Calculations with PBE, performed in VASP 6.6.1 for one candidate at a time, are used to find which of 11 crystals of space group Imma has a maximum zone-centre phonon frequency without LO shift of 234.7 cm⁻¹ to within 20.0 cm⁻¹. For all candidates, the mean atomic mass is available in advance, as shown below.

| candidate | mean atomic mass (u) |
|---|---|
| TiSnO3 | 42.91 |
| SrHfO3 | 62.82 |
| MgF2 | 20.77 |
| SrTiO3 | 36.70 |
| MgAl2O4 | 20.32 |
| CaBi2O4 | 74.58 |
| LaAlO3 | 42.78 |
| PtSnSe4 | 104.95 |
| SiO2 | 20.03 |
| SrSnO3 | 50.87 |
| NbMo | 94.43 |

Since earlier results for crystals of space group Imma show a lower maximum zone-centre phonon frequency without LO shift mostly where the mean atomic mass is higher, the candidates are chosen with this in view.

The search begins with LaAlO3, which gives 727.3 cm⁻¹.

Since the result is too high, the search moves to a higher mean atomic mass. The candidate NbMo, whose mean atomic mass is 94.43 u, gives 246.3 cm⁻¹.

Accordingly, this is the crystal sought, and the search is concluded.